**ZrMo2N3 (Cmc2_1): determination of the share of Mo replaced by W that yields a specified transverse speed of sound**

At which share of Mo replaced by W does ZrMo2N3 (Cmc2_1) attain a transverse speed of sound of 3.62 km/s, within 0.01 km/s? The question was addressed by a series of PET-MAD-S 1.6 calculations in UPET. Calculations are available only at 25, 50, 75 and 100 %.

An initial calculation at 25 % resulted in 3.89 km/s. The first run was made at the extreme end of the available settings, and its result was too high. Only settings on one side therefore remain, and 50 % was taken next. It gave 3.76 km/s. A linear estimate from the last two results places the target near 77 %. The closest available setting is 75 %, which gave 3.66 km/s. This moved towards the target without reaching it. Continuing in the same direction, 100 % gave 3.62 km/s. The target is thus reached at 100 %, with 3.62 km/s, after four runs.